Target: a band gap of 3.629 eV for NaNO3 (R-3c), within 0.006 eV. Calculations with r2SCAN in VASP search over pressure. Available settings for runs: 0, 2, 4, 6 and 8 GPa, and none in between.

Starting at 2 GPa gives 3.596 eV. Too low so far. With a single run the direction is unknown, so 0 GPa is tried next: 3.561 eV. A linear estimate from the last two runs puts the target near 3.9 GPa. The closest setting, 4 GPa, yields 3.626 eV. That is close enough to 3.629 eV, within tolerance, so no further run is made.